For PdPtIr2Si4 (Pm), we look for the biaxial strain in the (001) plane that brings the strain normal to the plane to −1.18 %, allowing a deviation of 0.10 %, and we do so by running PET-MAD-S 1.6 calculations in UPET. The calculations, however, can be carried out only at -1.6, -0.8, +0.8 and +1.6 %, so any answer has to come from among these settings.

Starting at −1.6 %, we obtain 1.24 %.

To correct a value that is too high, we use the fact that a crystal that is stretched in a plane usually gets thinner across it. It points to +0.8 % as the next setting, for which we find −0.60 %.

By a linear estimate from the last two runs, the target should lie at about +1.56 %. The run at +1.6 %, the nearest setting available, gives −1.19 %.

This meets the target of −1.18 % within the tolerance, which brings the search to an end.